**A screen of crystals that contain calcium for a given elastic constant C12**

The question here is which of the 12 crystals that contain calcium comes to an elastic constant C12 of 14.9 GPa, to within 3.0 GPa. Calculations are done one candidate at a time, with r2SCAN in the unnamed plane-wave code. The candidates and their mean nearest-neighbour distances, as obtained in earlier calculations, are as follows:

| candidate | mean nearest-neighbour distance (Å) |
|---|---|
| Ca3SiN (Pm-3m) | 2.590 |
| Ca3TaO4 (Pm-3m) | 2.324 |
| CaMgHf2P4 (P4/mmm) | 2.667 |
| Ca2Ti2O5 (P4/mmm) | 2.092 |
| SrCa2F6 (P-3m1) | 2.358 |
| Ca2Ge (antifluorite) | 3.106 |
| CaRuO3 (cubic perovskite) | 2.107 |
| CaLa2MnO6 (R-3) | 2.037 |
| CaInAsSe (R3m) | 2.706 |
| Ca3La3Pb2 (R-3m) | 3.503 |
| BaCaSn2O6 (P4/mmm) | 2.191 |
| CaMnF6 (Fm-3m) | 1.858 |

Earlier results for crystals that contain calcium show that those with a larger mean nearest-neighbour distance mostly have a lower elastic constant C12, and this guided the choice of candidates.

The first candidate is CaLa2MnO6, with an elastic constant C12 of 97.5 GPa.

The value is above the target, so Ca2Ge is chosen for its larger mean nearest-neighbour distance of 3.106 Å. Its result is 13.4 GPa.

This crystal meets the target within the tolerance, and the search finished after two runs.